# Which of the films that contain silicon has the wanted ionisation energy

Here's a search through 11 films that contain silicon for an ionisation energy of 5.95 eV (tolerance 0.10 eV). Each ionisation energy is a PBE calculation in GPAW 26.7.0, done one candidate at a time. These are the band gap values from earlier calculations, one per candidate:

```
candidate        crystal structure                               film  band gap (eV)
HfSiO4(100)                  I-4m2                              5.6 Å           3.28
Si3Ge2Sn(100)                 Imm2                    6.1 Å, H-capped           1.09
SiGeO4(110)                 I4_1md                              4.4 Å           3.07
Si4Cl(111)                       –  13 Å, H-capped, Cl at the surface           0.87
Sc2TiSiO7(010)                  Cm                              4.4 Å           3.14
SiGe3Sn2(11-20)               P3m1                    4.2 Å, H-capped           1.64
SiGe4(001)                    C2/m                   11.0 Å, H-capped           1.18
ZrSiC2(11-20)               P6_3mc                              8.3 Å           0.97
Si5S2O8(001)                     –              9 Å, S at the surface           2.85
Si2GeC(010)                     Cm                              3.4 Å           0.83
Si3Ge5C2(010)                   Cm                              3.7 Å           0.69
```

Looking at earlier results for films that contain silicon, those with a larger band gap tend to have a higher ionisation energy. I used that to pick candidates.

First up: Si4Cl(111), with an ionisation energy of 5.71 eV. That's below the target. Next is Si3Ge2Sn(100), whose band gap is larger at 1.09 eV, and it gives 4.62 eV. Si3Ge2Sn(100) went in the opposite direction to what the band gap suggested, so the band gap is only a rough guide. Since the result is below the target, I picked a crystal with a larger band gap, SiGe3Sn2(11-20) with 1.64 eV, and got 4.98 eV. The linear estimate from the last two results is a band gap of about 3.12 eV. Sc2TiSiO7(010) comes closest among those left, with 3.14 eV, and gives 5.29 eV. Too low. Moving to a larger band gap, the next candidate is HfSiO4(100) (3.28 eV), which gives 5.92 eV. This crystal fits 5.95 eV, which means the search is over after five runs.